Searching crystals of space group P4/nmm that contain germanium for a target c-axis product of resistivity and mean free path

The aim is to find, among 12 crystals of space group P4/nmm that contain germanium, one with a c-axis product of resistivity and mean free path of 31.213 ×10⁻¹⁶ Ω m² to within 1.000 ×10⁻¹⁶ Ω m². Each candidate was calculated in turn with r2SCAN in the unnamed code.

Earlier calculations give the volume per atom of each candidate:

```
candidate  volume per atom (Å³)
NbGeSb                    19.12
TaVGe                     15.15
NiPtGe                    13.58
NiRuGe                    13.13
TaSiGe                    15.31
TiVGe                     14.95
NiPdGe                    13.49
TiGeSb                    18.81
ZrTiGe                    18.48
VSiGe                     13.53
NaZnGe                    20.11
TaWGe                     16.36
```

Among earlier results for crystals of space group P4/nmm that contain germanium, those with a larger volume per atom mostly have a larger c-axis product of resistivity and mean free path, which guides the choice here.

Starting with NiPtGe, we obtain 35.401 ×10⁻¹⁶ Ω m².

The result is above the target, so we moved to NiRuGe, whose volume per atom is smaller at 13.13 Å³. It gives 20.076 ×10⁻¹⁶ Ω m².

A straight line through the last two results puts the target at a volume per atom of about 13.46 Å³. Of those left, NiPdGe comes nearest (13.49 Å³), and it gives 31.634 ×10⁻¹⁶ Ω m².

This crystal matches the target of 31.213 ×10⁻¹⁶ Ω m², and the search stops.